Calculations with PET-OMAD-S in UPET were used to find the shear strain between [110] and [001] at which the mean nearest-neighbour distance of Cs2AgSbCl6 (Fm-3m) came to 2.8562 Å, to within 0.0007 Å. Runs were available for 0, +1.8, +3.6 and +5.4 %, and only for these.

The first run, at +5.4 %, gave 2.8468 Å.
The first run used a setting at one end of the range and gave a value that was too low. The search therefore moved to the only side left and tried +3.6 %, which gave 2.8516 Å.
From the last two runs, a linear estimate placed the target near +1.9 %. Since +1.8 % was the closest available setting, it was used, giving 2.8563 Å.
The result lay within the tolerance of the target, so no further runs were made.